Which of 15 yttrium-doped crystals that contain oxygen has a change in volume per atom of 2.337 %, within 0.200 %? The change in volume per atom is calculated for one candidate at a time with PBEsol in VASP 6.6.1. The distance to the site's neighbours of each candidate is known from earlier calculations. The table lists it.

```
candidate  crystal structure                     defect  mean distance to neighbours (Å)
NaScSe2O6               Pnma  Y-doped, cell of 40 atoms                             2.23
Zr2HfTiO8                I-4  Y-doped, cell of 48 atoms                             2.22
LuPO4               I4_1/amd  Y-doped, cell of 36 atoms                             2.31
MgZn3O4                 P3m1  Y-doped, cell of 32 atoms                             2.12
GdBi2IO4              P4/mmm  Y-doped, cell of 32 atoms                             2.38
ZrHf2TiO8              P-42m  Y-doped, cell of 24 atoms                             2.32
La2AlGaO6               I4/m  Y-doped, cell of 40 atoms                             2.67
HfSiO4              I4_1/amd  Y-doped, cell of 36 atoms                             2.28
LaCeO2                  R-3m  Y-doped, cell of 28 atoms                             2.39
BaO2                  I4/mmm  Y-doped, cell of 24 atoms                             2.55
Zr2SiGeO8                I-4  Y-doped, cell of 24 atoms                             2.30
Hf2SiSnO8              I-4m2  Y-doped, cell of 24 atoms                             2.15
ZrCdO3                   R3c  Y-doped, cell of 30 atoms                             2.24
ZrO2                  P2_1/c  Y-doped, cell of 24 atoms                             2.26
ScAlO3                  Pnma  Y-doped, cell of 40 atoms                             2.34
```

In yttrium-doped crystals that contain oxygen, distance to the site's neighbours and change in volume per atom mostly move in opposite directions, according to earlier results. So a larger distance to the site's neighbours points to a smaller change in volume per atom. This guides the choice.

Y-doped BaO2 goes first and gives -1.077 %. The result is below the target, so a crystal with a smaller distance to the site's neighbours comes next. This is Y-doped ZrO2, with 2.26 Å. Its result is 2.396 %. This crystal is the one sought. No further candidates need checking.